Which of 10 crystals of space group P3m1 that contain carbon has a Debye temperature of 392.4 K, within 10.0 K? To answer this, candidates are calculated one after another using PET-OMAD-S in UPET. Each candidate's mean atomic mass is known beforehand and is given in the table below.

<table>
<tr><th>candidate</th><th>mean atomic mass (u)</th></tr>
<tr><td>HfWC</td><td>124.78</td></tr>
<tr><td>TaNbCN</td><td>74.97</td></tr>
<tr><td>Zr2NbCN2</td><td>52.56</td></tr>
<tr><td>TaGeSnC</td><td>96.08</td></tr>
<tr><td>TiW3C2N2</td><td>81.43</td></tr>
<tr><td>ZrNb2CN2</td><td>52.84</td></tr>
<tr><td>ZrWC</td><td>95.69</td></tr>
<tr><td>Zr2HfCN2</td><td>66.83</td></tr>
<tr><td>HfTiNb2C2N2</td><td>58.03</td></tr>
<tr><td>TiWC</td><td>81.24</td></tr>
</table>

The choice is guided by earlier results for crystals of space group P3m1 that contain carbon, in which a higher mean atomic mass usually accompanies a lower Debye temperature.

A first calculation, for Zr2NbCN2, returns 642.9 K.

With the value above the target, a candidate with a higher mean atomic mass is needed, and ZrWC (95.69 u) gives 359.8 K.

The result lies below the target. The next choice, TiW3C2N2, has a lower mean atomic mass of 81.43 u and gives 589.5 K.

On the basis of the search rule and the values obtained, the required mean atomic mass lies between 81.43 u and 95.69 u. None of the candidates not yet calculated has a mean atomic mass in this interval, and the search therefore stops here. The nearest value obtained was 359.8 K, for ZrWC.